Matching a required minimum direct gap within a set of crystals of two elements

This record addresses the following question: which of 8 crystals of two elements has a minimum direct gap of 0.596 eV, within 0.100 eV? The minimum direct gap is calculated for one candidate at a time with LDA+SOC in VASP 6.6.1.

For reference, the volumes per atom of the candidates, taken from earlier calculations, are as follows.

| candidate | structure | volume per atom (Å³) |
|---|---|---|
| SnS | rock salt | 23.1 |
| SnSe | rock salt | 25.7 |
| Li2Te | antifluorite | 21.6 |
| GaP | zinc blende | 19.6 |
| AlP | zinc blende | 20.2 |
| BP | zinc blende | 11.4 |
| InP | zinc blende | 24.8 |
| SiS2 | P4_2/nmc | 19.8 |

Among crystals of two elements, a larger volume per atom has mostly gone with a smaller minimum direct gap in earlier results, and the search uses this as a guide.

Li2Te is taken first. Its minimum direct gap comes out as 3.000 eV. To bring the result down, a crystal with a larger volume per atom is chosen, namely SnSe at 25.7 Å³, and it yields 0.214 eV. The straight line through the two most recent results reaches the target at a volume per atom of about 25.1 Å³. InP, whose volume per atom of 24.8 Å³ is nearest, yields 0.564 eV. With this result the target of 0.596 eV is met within the tolerance, and this crystal is therefore the answer.